We look for the biaxial strain in the (100) plane that brings the strain normal to the plane of InTlAsBr (Fmmm) to 0.641 %, with a tolerance of 0.100 %. The calculations use PBEsol as implemented in GPAW. Runs are only possible at the following settings: -2, -1, +1 and +2 %.

We start at +2 %, which gives -1.182 %. It is well established that a crystal that is stretched in a plane usually gets thinner across it. With the current value too low, the sensible next choice is -1 %, and it yields 0.676 %. The result falls within the tolerance, which completes the search in two runs. An interpolation between the runs places the exact value of 0.641 % at roughly -0.94 %.